The mean nearest-neighbour distance of Zr2TiGeO8 (Cm) as a function of biaxial strain in the (010) plane

The aim is the biaxial strain in the (010) plane that brings the mean nearest-neighbour distance of Zr2TiGeO8 (Cm) to 1.8583 Å within 0.0020 Å. The calculations use r2SCAN in VASP. Calculations are available only at -3.6, -2.4, -1.2 and 0 %.

Starting at -1.2 %, we obtain 1.8783 Å. It is known that stretching a crystal usually moves its atoms apart. As the result was too high, the search moved to -2.4 % and obtained 1.8682 Å. A straight line through the two most recent points meets the target near -3.6 %. The run at -3.6 %, the nearest possible setting, yields 1.8572 Å. With this, the search for 1.8583 Å is complete after three runs.